At which share of Se replaced by Te does the lattice parameter c of ZnHgSeS (P3m1) come to 6.80 Å, within 0.01 Å? We determine this with PBE in VASP. Only the settings 0, 25, 50, 75 and 100 % are open to calculation.

The search begins at 100 %, where the result is 7.02 Å. A first result above the target at the outermost setting leaves only one direction open. The search therefore turns to 75 % and finds 6.96 Å. The last two runs, joined by a straight line, point to about 8 %. At 0 %, the nearest available setting, the result is 6.80 Å. This lies within the tolerance of the target, so the search ends.